Which of 10 crystals that contain gallium has a bulk modulus of 60.4 GPa, within 6.0 GPa, is determined with SevenNet-l3i5 in SevenNet, the bulk modulus being calculated for one candidate at a time. Values of the formation energy, obtained in earlier calculations, are given for each candidate in the following table.

| candidate | structure | formation energy (eV/atom) |
|---|---|---|
| Ga4In2As3P3 | Cm | −0.3241 |
| Sc2AlGaN4 | Pm | −1.2657 |
| Ti3GaN2 | P6_3/mmc | −1.4508 |
| Ga5AsP4 | R3m | −0.4007 |
| MgGaIn2 | I-4m2 | −0.0177 |
| LuGa3O6 | R3 | −2.2505 |
| AlGaIn3P5 | Cm | −0.3444 |
| Sc2GaInO6 | P-3m1 | −2.4541 |
| ScAlGaN3 | Cm | −1.1427 |
| Sc2AlGa3N6 | P2/m | −0.8316 |

For crystals that contain gallium, a higher formation energy has mostly been found together with a lower bulk modulus. The next candidate is chosen on this basis.

Sc2AlGa3N6 is calculated first and yields 215.8 GPa.

Since the target has been exceeded, MgGaIn2 is chosen for its higher formation energy of −0.0177 eV/atom, and it gives 39.3 GPa.

With a straight line through the last two results, the target is placed at a formation energy of about −0.1150 eV/atom. Of the candidates left, Ga4In2As3P3 is nearest, at −0.3241 eV/atom, and the result is 59.7 GPa.

The target is met by this crystal, so no further candidates are examined.